Which of 8 films that contain gallium has an electron affinity of 3.7 eV, within 0.1 eV? To find out, the electron affinity was calculated for one candidate after another with PBEsol in SIESTA 5.4.2. The crystal structures had already been relaxed with LDA before these calculations were done. Earlier calculations give the band gap for every candidate, as shown in the following table.

```
candidate,crystal structure,film,band gap (eV)
Y2Ga5In3N10(11-20),–,"8 Å, Y at the surface",1.376
Sc2Ga5In3N10(11-20),–,"8 Å, Sc at the surface",1.567
Al2Ga5In3N10(11-20),–,"8 Å, Al at the surface",1.167
GaInSbAs(11-20),P3m1,4.3 Å,1.464
GaP(10-10),wurtzite,9.9 Å,1.348
AlGa4As5(010),Cm,8.0 Å,1.016
GaInN2(11-20),–,"8 Å, In at the surface",0.867
GaAuTe2(11-20),P3m1,8.8 Å,0.875
```

Among films that contain gallium, previous results show that the electron affinity is mostly smaller where the band gap is larger, so the choice was guided by the band gap.

1. I began with Al2Ga5In3N10(11-20), which gives 4.3 eV.
2. The value is above the target, so the next candidate has a larger band gap. This is GaP(10-10) (1.348 eV), which gives 3.8 eV.

This is within the tolerance, so this crystal is the one that was being looked for.